Suppose we want the density of Nb4As3P (C2) to be 7.72 g/cm³, within 0.01 g/cm³. At which biaxial strain in the (010) plane does this happen? We find out through calculations with PBEsol, run in GPAW. Only -1.6, -0.8, 0, +0.8 and +1.6 % are available as settings for the runs, and any answer must be chosen from among them.

Our first calculation, at -1.6 %, yields 7.91 g/cm³. Because the current value is too high, we need to push it the other way. Here a basic physical fact helps: stretching a crystal usually lowers its density. Following it, we choose -0.8 % and obtain 7.85 g/cm³. A linear estimate from the last two runs points to roughly +0.93 %. The nearest setting we can use is +0.8 %, which gives 7.72 g/cm³. That result is close enough to the target, 7.72 g/cm³, and the search ends after three runs.